The aim is to find the pressure at which Sn (diamond) has a density of 5.841 g/cm³ (tolerance 0.010 g/cm³). Calculations were run with r2SCAN in GPAW 26.7.0. The available settings are limited to 0, 0.5, 1 and 2 GPa.

A first calculation at 0 GPa returns 5.605 g/cm³. It is known that pressure raises the density. As the value at this point was too low, 0.5 GPa was chosen next and returned 5.667 g/cm³. On a straight-line estimate the target falls at about 1.90 GPa, so the next run is at the nearest setting, 2 GPa. It gives 5.842 g/cm³. The result falls within the tolerance, which completes the search.